For CdTe (wurtzite), the share of Te replaced by Se that gives a lattice parameter c of 7.21 Å, within 0.03 Å, is sought with bond-order calculations in LAMMPS. The search is limited to runs at 0, 25, 50, 75 and 100 %.

Run one: 0 %, with 7.49 Å.

The first run used the extreme setting and gave a value that is too high, so only settings on one side remain. The next is 50 %, which gives 7.23 Å.

This is within tolerance of the target, 7.21 Å, and the search ends after two runs.